Using VASP 6.6.1 with PBEsol, I went through 12 zinc-doped crystals one at a time to find one with a substitution energy of 0.884 eV, within 0.200 eV.

From earlier calculations, the distance to the site's neighbours of each candidate is already known:

| candidate | crystal structure | defect | mean distance to neighbours (Å) |
|---|---|---|---|
| InIr3 | Cu3Au type | Zn-doped, cell of 32 atoms | 2.724 |
| AlBN2 | P3m1 | Zn-doped, cell of 36 atoms | 1.908 |
| Al2CdS4 | I-4 | Zn-doped, cell of 35 atoms | 2.314 |
| ScGaInN3 | P3m1 | Zn-doped, cell of 24 atoms | 2.223 |
| GaW3 | Pm-3n | Zn-doped, cell of 32 atoms | 2.760 |
| LaNi2As2 | P4/nmm | Zn-doped, cell of 30 atoms | 2.516 |
| AlInP2 | I-42d | Zn-doped, cell of 32 atoms | 2.383 |
| Sc3In2N5 | C2/m | Zn-doped, cell of 30 atoms | 2.293 |
| MnFeNi6 | Fm-3m | Zn-doped, cell of 32 atoms | 2.485 |
| GaInAs2 | R3m | Zn-doped, cell of 28 atoms | 2.422 |
| Al3B5N8 | Cm | Zn-doped, cell of 32 atoms | 1.896 |
| CoNiSi4 | P4/mmm | Zn-doped, cell of 24 atoms | 2.446 |

Among zinc-doped crystals, a larger distance to the site's neighbours has mostly gone with a lower substitution energy in earlier results, so the search uses that as a guide. The first run is for Zn-doped Al3B5N8: 3.850 eV. That's too high, so next is a crystal with a larger distance to the site's neighbours: Zn-doped GaInAs2, at 2.422 Å. It gives 0.312 eV. A linear estimate from the two most recent results suggests a distance to the site's neighbours of approximately 2.337 Å. The nearest remaining candidate is Zn-doped Al2CdS4, with 2.314 Å, which yields 2.598 eV. The last two results, joined by a straight line, point to a distance to the site's neighbours of about 2.395 Å. Among the candidates left, Zn-doped AlInP2 is nearest, with 2.383 Å, and gives 0.822 eV. That matches the target of 0.884 eV, and the search is done after four runs.